### Finding a crystal with a given minimum direct gap among crystals that contain silicon

The task is to pick, from 12 crystals that contain silicon, one with a minimum direct gap of 3.74 eV, allowing 0.20 eV either way. The minimum direct gap of each candidate is calculated with G0W0@PBE in VASP 6.6.1, one at a time. Before these calculations, the structures had been relaxed with another method, PBE.

For each candidate we already know the mean atomic mass, as the following table shows.

| candidate | structure | mean atomic mass (u) |
|---|---|---|
| Si2CO6 | C222 | 18.2 |
| ZrSiO4 | I-4m2 | 30.6 |
| SiPbC2 | I-42d | 64.8 |
| TiSiO4 | Cmmm | 23.3 |
| Mg2SiGeO6 | R3 | 24.5 |
| ZrSiSn2O8 | C2/m | 40.4 |
| TiSiC2 | R3m | 25.0 |
| SiC | P3m1 | 20.0 |
| Si3Sn | P-4m2 | 50.7 |
| TiNiSi | half-Heusler | 44.9 |
| Si5Ge | Pmma | 35.5 |
| MgZnSiGeO6 | R3 | 28.6 |

Earlier results for crystals that contain silicon show that those with a higher mean atomic mass mostly have a smaller minimum direct gap. We used this to guide our choice of candidates.

We start with Si5Ge. Its minimum direct gap is 1.16 eV.

The result is below the target. Following the rule of thumb, we turn to a lower mean atomic mass and try SiC (20.0 u), which gives 3.83 eV.

With this result the crystal meets the requirement, and the search stops.